## Finding the biaxial strain in the (001) plane that gives Zn3CdTe3S (Pm) a target volume per atom

The task was to determine at which biaxial strain in the (001) plane Zn3CdTe3S (Pm) has a volume per atom of 28.3 Å³ to within 0.1 Å³. I answered it with PET-OMat-S runs in UPET. The available settings are limited to -1, 0, +1 and +2 %, and I have no runs at any other value.

The first run, at 0 %, gave 28.6 Å³. So far the result is too high. It is known that stretching a crystal usually gives it more volume. On that basis I continued with -1 %, which gave 28.3 Å³. The result lies within the tolerance of the target, so no further runs are needed.